## Finding the biaxial strain in the (10-10) plane at which InPdSn2 (P-3m1) reaches a set strain normal to the plane

For InPdSn2 (P-3m1), the strain normal to the plane depends on the biaxial strain in the (10-10) plane. Runs with PBEsol in GPAW find the biaxial strain in the (10-10) plane that gives 3.24 %, within 0.30 %. The choice of setting is limited to -2.4, -1.2, +1.2 and +2.4 %.

Run 1 is at +2.4 %. It gives -2.69 %. The value so far is too low. Since a crystal that is stretched in a plane usually gets thinner across it, the next setting is -1.2 %. It gives 1.63 %.

Drawing a straight line through the last two results points to about -2.5 %. The next run is at -2.4 %, the nearest possible. It gives 3.14 %. The result is close enough to the target. No further run is needed.

The table lists all runs in the order in which they were made.

| strain (%) | normal strain (%) |
|---|---|
| 2.4 | -2.69 |
| -1.2 | 1.63 |
| -2.4 | 3.14 |